Runs with PBE in the unnamed plane-wave code determine at which share of Si replaced by Ga the lattice parameter c of NiPdSi2 (P2_1/m) comes to 6.00 Å, within 0.01 Å. Calculations can be run at 0, 6.25, 12.5 and 25 % only.

Starting at 25 % gives 6.09 Å. Because the first run, at the end of the range, already came out too high, the search moves to the remaining side and continues with 6.25 %: 5.95 Å. Taking the last two runs as a straight line, the target falls at about 12.9 %. The closest setting available, 12.5 %, yields 6.00 Å. The result is within the tolerance, and the search stops.

The table below gives every run in order of execution.

| share replaced (%) | c (Å) |
|---|---|
| 25 | 6.09 |
| 6.25 | 5.95 |
| 12.5 | 6.00 |